**Searching crystals of the CsCl type that contain silicon for a target density of states near the Fermi level**

I look for a density of states near the Fermi level of 0.32 states/eV per atom, within 0.02 states/eV per atom, among 8 crystals of the CsCl type that contain silicon. Each candidate is calculated separately with PBE in GPAW. Earlier calculations give the mean nearest-neighbour distance of each candidate:

| candidate | mean nearest-neighbour distance (Å) |
|---|---|
| NaSi | 2.984 |
| NiSi | 2.460 |
| IrSi | 2.601 |
| PdSi | 2.657 |
| OsSi | 2.562 |
| SiSn | 3.019 |
| RuSi | 2.547 |
| PtSi | 2.669 |

Among crystals of the CsCl type that contain silicon, a larger mean nearest-neighbour distance has mostly gone with a higher density of states near the Fermi level in earlier results. This guides my choice.

The first calculation, for IrSi, gives 1.13 states/eV per atom. The result is above the target, so the next pick has a smaller mean nearest-neighbour distance. That is NiSi, with 2.460 Å, and it gives 0.33 states/eV per atom. This is the crystal I was looking for.